This section follows a search for the biaxial strain in the (0001) plane at which the minimum direct gap of WMoTe4 (P-3m1) equals 1.521 eV within 0.010 eV, using HSE06@PBE in GPAW. The atomic positions and cell shapes had already been relaxed with rev-vdW-DF2 before the present calculations. The calculations can only be run at the following settings: -0.75, 0, +0.75 and +1.5 %.

We start at +1.5 % and obtain 1.321 eV.

Since the first run, made at the end of the range, gave a value that was too low, every setting that could raise it lies on the same side. We take 0 % next and find 1.452 eV.

From a straight line through the two latest points, the target should lie near -0.79 %. The closest setting available, -0.75 %, yields 1.523 eV.

Since this lies within the tolerance, no further runs are needed. In total the search took three runs.